**Finding the pressure that gives Co4NiSi10 (Immm) a chosen mean nearest-neighbour distance**

The task: find the pressure at which the mean nearest-neighbour distance of Co4NiSi10 (Immm) comes to 2.2904 Å, within 0.0010 Å. The runs use PBEsol in VASP. Only a limited set of settings is available. It consists of 0, 2, 4 and 8 GPa.

First try: 4 GPa. This gives 2.2755 Å. Here the result is too low. It is known that pressure usually brings the atoms closer together. Following this, we try 0 GPa. It yields 2.2903 Å. The result matches 2.2904 Å within the tolerance. We stop here.